Matching a target work function within a set of films that contain nitrogen

This page tracks a search through 14 films that contain nitrogen for a work function of 2.927 eV within 0.080 eV, with each candidate calculated separately in Quantum ESPRESSO at the PBEsol level. For each candidate, the mean nearest-neighbour distance is known from earlier work, and the table below summarises it.

| candidate | crystal structure | film | mean nearest-neighbour distance (Å) |
|---|---|---|---|
| Ta2CN(11-20) | P3m1 | 6.5 Å | 1.994 |
| HfTiN(100) | Pmn2_1 | 7.8 Å | 2.046 |
| YSc5N6(010) | Cmmm | 13.6 Å | 2.206 |
| Ti2N(001) | rutile | 6.0 Å | 1.966 |
| Hf2CN(11-20) | R-3m | 4.8 Å | 2.206 |
| Zr2HfCN2(010) | Imm2 | 6.9 Å | 2.224 |
| Zr2HfNbN4(11-20) | P-6m2 | 7.7 Å | 2.135 |
| InB2N3(110) | – | 8 Å, In at the surface | 1.657 |
| Ta2NbCN2(010) | Amm2 | 9.2 Å | 2.048 |
| Zr2HfN3(001) | Immm | 19.3 Å | 2.216 |
| Zr4CN3(010) | C2/m | 8.1 Å | 2.181 |
| Ti3MoN2(010) | Imm2 | 6.2 Å | 1.997 |
| WN(10-10) | wurtzite | 5.0 Å | 1.913 |
| ZrTi3N4(110) | P4/mmm | 4.3 Å | 2.077 |

Since earlier results for films that contain nitrogen show that those with a larger mean nearest-neighbour distance mostly have a smaller work function, we let the mean nearest-neighbour distance guide which candidate comes next. For YSc5N6(010), the first candidate, the calculation yields 3.854 eV. Because the result is too high, we choose Zr2HfCN2(010) next, whose mean nearest-neighbour distance of 2.224 Å is larger. Its value is 2.648 eV. Below target. The next choice is Zr2HfN3(001), with a smaller mean nearest-neighbour distance of 2.216 Å. Its result is 2.969 eV. With this result the search is complete, as this crystal is the one we set out to find.